Search over share of O replaced by S for the target density of BeO (P4_2/mnm)

Target: a density of 2.87 g/cm³ for BeO (P4_2/mnm), tolerance 0.03 g/cm³. Variable: share of O replaced by S. Calculations: SevenNet-0 in SevenNet. The accessible settings are limited to 0, 25, 87.5 and 100 %.

The search starts at 87.5 %, which gives 2.36 g/cm³. With the value too low and no direction yet known, the next setting is 100 %. Result: 2.30 g/cm³. The step increased the deviation. Going the other way, to 25 %, gives 2.73 g/cm³. A straight line through the last two runs reaches the target at about 1 %. The nearest available setting is 0 %, which gives 2.86 g/cm³. The result meets the target of 2.87 g/cm³ within tolerance. The search ends after four runs.